Which of 12 crystals that contain gallium has a band gap of 1.100 eV, within 0.100 eV? To find out, the band gap is calculated with SCAN in VASP, one candidate at a time. Earlier calculations give the mean nearest-neighbour distance of each candidate, as listed below.

```
candidate,structure,mean nearest-neighbour distance (Å)
ScAlGaN3,I4mm,2.0239
TiGa,P4/mmm,2.7856
TiGa,P4/nmm,2.8171
Ga2AsP,Pmn2_1,2.3785
GaInSe2,P4/mmm,2.8351
GaAlN2,P-4m2,1.9024
Ga5InAs3P3,Cm,2.4045
GaF3,R-3c,1.8930
ZnGa4CdO8,F-43m,1.9997
Al3Ga2InN6,Cm,1.9121
Ga3Ni2,P-3m1,2.4069
ScGaN2,P-4m2,2.0104
```

Among crystals that contain gallium, a larger mean nearest-neighbour distance has mostly gone with a smaller band gap in earlier results, and the search uses this to pick candidates.

Calculated first, ScGaN2 yields a band gap of 2.242 eV. The result is too high. Aiming lower, we pick a candidate with a larger mean nearest-neighbour distance, namely Ga2AsP with 2.3785 Å, and obtain 1.143 eV. This crystal meets the target, and the search stops here.